The bulk modulus of 10 crystals of the Cu3Au type that contain aluminium is to be calculated with PBE in VASP, one candidate at a time, until one meets 101.64 GPa within 4.00 GPa.

For each candidate, the formation energy has already been calculated, and these values are collected in the following table.

| candidate | formation energy (eV/atom) |
|---|---|
| AlPt3 | -0.687 |
| Al3Co | -0.216 |
| AlIn3 | 0.129 |
| TiAl3 | -0.376 |
| AlCo3 | -0.179 |
| Zr3Al | -0.305 |
| Al3Rh | -0.492 |
| ZrAl3 | -0.468 |
| AlAg3 | -0.055 |
| AlCu3 | -0.180 |

The choice of candidates was guided by earlier results for crystals of the Cu3Au type that contain aluminium, in which a higher formation energy mostly came with a lower bulk modulus.

The first calculation, for Al3Rh, yields 137.89 GPa. To bring the result down, we choose a crystal with a higher formation energy, TiAl3 at -0.376 eV/atom, which gives 106.91 GPa. Following a linear estimate of about -0.356 eV/atom for the formation energy, we choose Zr3Al, the closest remaining candidate at -0.305 eV/atom, and obtain 99.86 GPa. The search ends with Zr3Al, whose result of 99.86 GPa meets the target of 101.64 GPa, after three runs.